For Co2PF (R-3m), the aim was to find the pressure at which the lattice parameter a reaches 2.660 Å, to within 0.002 Å. The calculations were made with PBEsol in Quantum ESPRESSO 7.5. Please keep in mind that the runs are restricted to 0, 2, 4 and 6 GPa.

At 0 GPa, the first calculation gave 2.674 Å. With the result too high, I relied on the fact that pressure usually shortens the lattice parameters. That points towards 2 GPa, which gave 2.660 Å. With this result the target is met within the tolerance, after two runs.